The question here is which of 14 crystals of four elements has a Young's modulus of 230.78 GPa, within 8.00 GPa. The Young's modulus is calculated with PET-OMat-S in UPET, one candidate at a time.

Here is the volume per atom of each candidate, as known from earlier calculations:

\begin{tabular}{lrr}
\hline
candidate & structure & volume per atom (Å³) \\
\hline
AlIn4Sb2As3 & Cm & 30.835 \\
Li4Ga4Si3Ge & P-43m & 17.168 \\
Zn5CdSeS5 & P3m1 & 21.701 \\
TaNbW2Mo4 & R-3m & 16.386 \\
CaMgHN & C2 & 13.368 \\
In3CuAu2Sn6 & P-3m1 & 27.229 \\
ZnCu3Se3S & Pm & 20.525 \\
GaInAg2Te4 & Ama2 & 33.725 \\
LaCoCuGe2 & I-4m2 & 17.895 \\
VNi2PtSi4 & Pm & 13.941 \\
MnCrSbP & P3m1 & 16.440 \\
MnFeCoNi9 & P4mm & 11.044 \\
Si6Ge3Sn2C & P1 & 21.101 \\
Zn4CdSe3S2 & R3m & 23.404 \\
\hline
\end{tabular}

What helps here is that, for crystals of four elements, earlier results show a larger volume per atom mostly going with a lower Young's modulus. I picked candidates on that basis. The first calculation, for Li4Ga4Si3Ge, gave 108.71 GPa. The value is too low, so the next choice was MnFeCoNi9, whose volume per atom is smaller at 11.044 Å³. It came out at 236.21 GPa. Since that is close enough to 230.78 GPa, this crystal is the one the search was meant to find, and the search ends after two runs.